Using SIESTA 5.4.2 with RPBE, we search for the biaxial strain in the (0001) plane at which the maximum zone-centre phonon frequency without LO shift of RbPb2PBr2 (P-6m2) equals 182 cm⁻¹ within 1 cm⁻¹. The runs are restricted to -2, -1, 0, +1 and +2 %, and no other settings can be used.

At 0 %, the first calculation gives 197 cm⁻¹. Since the value is too high and one run cannot indicate the direction, we try +2 % next. This gives 182 cm⁻¹. This is within the tolerance, so the search stops here.